### Finding the pressure that gives Ni3Pt (Cu3Au type) the wanted lattice parameter a

The question addressed here is at which pressure the lattice parameter a of Ni3Pt (Cu3Au type) reaches 3.610 Å, within 0.002 Å, and calculations with VASP 6.6.1 at the TPSS level are used to answer it. It should be kept in mind that the available settings are limited to 0, 2, 4 and 6 GPa.

The search begins at 0 GPa, where the result is 3.620 Å. The result so far was too high, and since pressure usually shortens the lattice parameters, the next run used 4 GPa, which gave 3.599 Å. A straight line through the last two runs reaches the target at about 1.9 GPa, and the nearest available setting, 2 GPa, gives 3.609 Å. As this result falls within the tolerance around the target of 3.610 Å, the search stopped at this point.